Our aim was to locate the pressure at which BaAl4 (I4/mmm) has a minimum optical phonon frequency of 93.64 cm⁻¹, allowing a deviation of 0.70 cm⁻¹, and we did this through a series of PBEsol calculations in VASP. Only the settings 0, 2, 4 and 6 GPa were available for runs, and no values between them have been computed.

At 4 GPa, the first calculation returned 87.77 cm⁻¹. The result lay too low. To learn which way to move, we ran a second calculation at 2 GPa, giving 82.57 cm⁻¹. Following a straight line through the previous two results, we expected to meet the target at about 6.3 GPa. The closest available setting, 6 GPa, gave 93.31 cm⁻¹. Since this is within the tolerance, the search was complete.

The table below lists all runs described so far, in the order in which they were made.

| pressure (GPa) | min. optical phonon at Γ (cm⁻¹) |
|---|---|
| 4 | 87.77 |
| 2 | 82.57 |
| 6 | 93.31 |